This section determines the biaxial strain in the (100) plane at which HfSi2Ge4SnO16 (Cm) attains a minimum direct gap of 2.485 eV, within 0.030 eV, using PBEsol calculations carried out in VASP 6.6.1. Calculations are available at -3, -2, -1 and 0 % and at no other settings.

We begin at 0 %, where the calculation yields 2.080 eV. Since the first run sat at a limit of the range and undershot, the remaining candidates all lie on one side. Of these, -2 % comes next, with a result of 2.466 eV. The target of 2.485 eV is thereby met within the tolerance, after two runs in all.